### Which of the point defects in crystals that contain magnesium has the wanted maximum gap near the Fermi level

The aim is to find, among 9 point defects in crystals that contain magnesium, one with a maximum gap near the Fermi level of 2.0 eV (tolerance 0.2 eV). Each candidate is calculated in turn with PBE in the unnamed code. For reference, here is the distance to the site's neighbours of every candidate, taken from earlier calculations:

```
candidate      crystal structure                      defect  mean distance to neighbours (Å)
MgCdSn2O6                     R3  Ta-doped, cell of 40 atoms                            2.027
MgBe3O4                    I-42m  Ga-doped, cell of 64 atoms                            2.001
Na6MgO4                   P6_3mc   N-doped, cell of 44 atoms                            2.106
Mg2ZnCdO4                     Cm  La-doped, cell of 32 atoms                            2.287
Mg2ZnCdTe4                    P1  In-doped, cell of 32 atoms                            2.993
Mg2ZnCd4HgTe8               Imm2                    6.25% Sb                            2.782
LiMgP                      P-62m                    5.56% Te                            2.881
Mg3TeS2                     P3m1  Zn-doped, cell of 24 atoms                            2.562
MgHfSi2O7                     C2  Ga-doped, cell of 33 atoms                            1.864
```

The choice is guided by earlier results for point defects in crystals that contain magnesium, where a larger distance to the site's neighbours mostly came with a smaller maximum gap near the Fermi level. Starting with N-doped Na6MgO4, the maximum gap near the Fermi level comes out as 0.7 eV. Too low, so next a crystal with a smaller distance to the site's neighbours: Ga-doped MgHfSi2O7 (1.864 Å), which gives 4.7 eV. From a straight-line estimate the target should lie at a distance to the site's neighbours of about 2.027 Å. Next is Ta-doped MgCdSn2O6 (2.027 Å), giving 1.7 eV. Linear estimate from the last two points: distance to the site's neighbours about 2.011 Å. Nearest candidate left: Ga-doped MgBe3O4 at 2.001 Å. Result: 4.5 eV. Result after four runs: no hit. Based on the values so far and the search rule, the crystal being sought should have a distance to the site's neighbours between 2.001 Å and 2.027 Å, but none of the untried candidates falls in that range. Closest was Ta-doped MgCdSn2O6 at 1.7 eV.